Calculations with B3PW91 in VASP 6.6.1 are made one candidate at a time to find which of 8 crystals that contain silicon has a band gap of 1.9 eV, within 0.1 eV. All structures were relaxed with r2SCAN+D3(BJ) before these calculations.

The candidates and their known mean atomic mass are as follows.

```
candidate          mean atomic mass (u)
Si2Te3S (P1)                         79
SiTeS (Ima2)                         63
SiTe2 (Ibam)                         94
SiO2 (CdI2 type)                     20
SiS2 (CdI2 type)                     31
SiS2 (Ibam)                          31
SiSe2 (CdI2 type)                    62
Si4TeS7 (P1)                         39
```

The choice of candidates follows a trend seen in earlier results for crystals that contain silicon, where a higher mean atomic mass mostly goes with a smaller band gap.

The first candidate is SiO2, with a calculated band gap of 8.7 eV. This is above the target, so the next candidate has a higher mean atomic mass: SiTe2, with a mean atomic mass of 94 u. It gives 1.2 eV. The linear estimate from the last two results is a mean atomic mass of about 87 u. Si2Te3S, with 79 u, is the nearest remaining candidate. Its result is 1.9 eV. The result agrees with the target of 1.9 eV within the tolerance. The search ends with this crystal.